This brief looks for the pressure at which Mg2Ge (antifluorite) has a transverse speed of sound of 3.75 km/s, to within 0.01 km/s. The calculations use PBEsol and are run with Quantum ESPRESSO. For reference, the available settings are 0, 1.5, 3 and 4.5 GPa, and no others.

At 3 GPa, the first calculation yields 3.80 km/s.
That lies too high. To see how the value responds, a second run follows at 4.5 GPa, giving 3.83 km/s.
A linear estimate from the last two runs puts the target near 0.5 GPa. The closest setting that can be used is 0 GPa, and it gives 3.70 km/s.
A straight line through the last two runs reaches the target at about 1.7 GPa. The nearest available setting is 1.5 GPa, which gives 3.75 km/s.
That is close enough to the target of 3.75 km/s, and the search stops here.